The aim is to find the pressure at which the Fermi velocity of ZrPbAsN (P3m1) equals 7.61 ×10⁵ m/s, within a tolerance of 0.02 ×10⁵ m/s. The calculations use r2SCAN in VASP. These calculations start from structures that had already been relaxed with rev-vdW-DF2. The set of settings at which calculations were possible is limited to 0, 1, 2 and 4 GPa.

The starting point is 0 GPa, for which the calculation returns 7.34 ×10⁵ m/s.

A value that is too low at an extreme setting leaves only one direction open. Accordingly, 2 GPa was examined next, and it gave 7.60 ×10⁵ m/s. The target is thus reached within the tolerance, and the search ends here.